The aim here is to find the pressure at which the band gap of Ca2TiSnO6 (P4/mmm) reaches 2.476 eV, within 0.009 eV. Calculations with r2SCAN in GPAW 26.7.0 provide the answer. Because runs can only be performed at 0, 3, 6, 9 and 12 GPa, the question comes down to choosing among these settings.

Starting at 0 GPa, the calculation returns 2.333 eV.

Since the opening run was already at an extreme setting and fell short, the search could only move in one direction from there. It turned next to 6 GPa, which yields 2.431 eV.

On a linear estimate, the target lies at about 8.8 GPa. The nearest setting that can be used is 9 GPa, and it gives 2.475 eV.

This result is close enough to the target of 2.476 eV, and the search stops.